## Searching crystals of four elements for a given effective electron mass

Candidates: 14 crystals of four elements. Target effective electron mass: 0.439 mₑ, within 0.040 mₑ. Method: LDA in SIESTA 5.4.2, one candidate at a time. The geometries are PBEsol-relaxed. Known values of the band gap, from earlier calculations, are as follows:

| candidate | band gap (eV) |
|---|---|
| Ca2ZrHfO6 (P4/mmm) | 3.3 |
| YAl2InN4 (P2/m) | 1.3 |
| SrHf2SnO6 (P4/mmm) | 2.6 |
| BaSc2HfO6 (Pmc2_1) | 3.4 |
| Li2TaNbO6 (R-3) | 2.7 |
| Hf2CoAuSn2 (R3m) | 0.8 |
| SrHf2PbO6 (P4/mmm) | 3.3 |
| Na2Cd3Se2S2 (Cmm2) | 1.0 |
| AlGaHgO4 (R3m) | 0.6 |
| Al2GaBN4 (Cm) | 3.6 |
| ZrSi2Ge3N8 (Pm) | 2.2 |
| AlGa2In2P5 (R3m) | 0.9 |
| YInPb2Se5 (Cmc2_1) | 1.2 |
| MgZn3Ge4O12 (C2) | 2.2 |

For crystals of four elements, band gap and effective electron mass tend to rise together. Earlier results show a larger band gap mostly paired with a larger effective electron mass. This steers the choice. The search starts with Ca2ZrHfO6. The result is 0.486 mₑ. Too high. Li2TaNbO6, with a smaller band gap of 2.7 eV, comes next. It yields 0.586 mₑ. The result for Li2TaNbO6 moved away from the target. This goes against the rule of thumb. The band gap alone does not decide the outcome. A smaller band gap should bring the value down, so we try ZrSi2Ge3N8 (2.2 eV) and find 0.400 mₑ. This crystal fits the requirement. No further candidates are needed.